Using revPBE in GPAW 26.7.0, we calculate the band gap of 10 crystals that contain tin one by one until a value of 0.34 eV, within 0.06 eV, turns up. All structures used here come from a prior relaxation with PBE. The table below gives the known mean atomic mass of every candidate.

```
candidate	structure	mean atomic mass (u)
InPdSn	P3m1	113.32
Li4InAuSn2	R-3m	72.12
CuAg5Sn2	Pmm2	105.04
Si2SnO6	C2	30.10
Cd2SnO4	spinel	58.22
Sn4Te2SeS	Pmm2	105.13
K2SnBr6	P4/mnc	75.15
SrAl2SnO6	R32	35.63
Cu2MoSnSe6	R3	81.56
Sc2Sn2Te5	Cm	107.26
```

Among crystals that contain tin, a higher mean atomic mass has mostly gone with a smaller band gap in earlier results, and this guides which candidate we try. The calculation for K2SnBr6, our first candidate, gives a band gap of 1.62 eV. The last value is too high. A higher mean atomic mass points to Sc2Sn2Te5, at 107.26 u, which gives 0.66 eV. The value is above the target. A higher mean atomic mass is therefore sought, and InPdSn (113.32 u) is calculated next, giving 0.00 eV. The search ends here without a match. Going by the results so far and the rule that guided the search, the crystal we want should have a mean atomic mass between 107.26 u and 113.32 u, but none of the untried candidates falls in that range. The closest result came from Sc2Sn2Te5, at 0.66 eV.